TiNbV2Si8 (Pmm2): biaxial strain in the (001) plane needed for a given mean nearest-neighbour distance

TiNbV2Si8 (Pmm2), mean nearest-neighbour distance. Want 2.4541 Å, within 0.0030 Å. Will scan biaxial strain in the (001) plane. PET-OMat-S calculations in UPET. We can compute at -2, -1, 0, +1 and +2 % and at no other settings.

First calculation at 0 % gives 2.4900 Å. −1 % is next, because stretching a crystal usually moves its atoms apart and the value so far is too high. It gives 2.4729 Å. From a straight line through the last two results: about −2.1 %. Nearest setting, −2 %, gives 2.4556 Å. This meets the target of 2.4541 Å. Done after three runs.